The question for this entry: at which strain along [100] under uniaxial stress does the volume per atom of ZrTiSi4 (F222) reach 15.82 Å³, within 0.03 Å³? We answer it with PET-OMat-S calculations in UPET 0.3.1. Runs are possible only at -2.4, -1.2, 0, +1.2 and +2.4 %.

Starting point: 0 %, which gives 15.53 Å³.

Our last value was too low, and since stretching a crystal usually gives it more volume, we know where to look next. The run at +1.2 % gives 15.66 Å³.

Fitting a straight line to the last two runs gives an estimate of about +2.7 %. We take +2.4 %, as close as we can get, and obtain 15.80 Å³.

That meets the target of 15.82 Å³ within the tolerance, so no further runs are needed.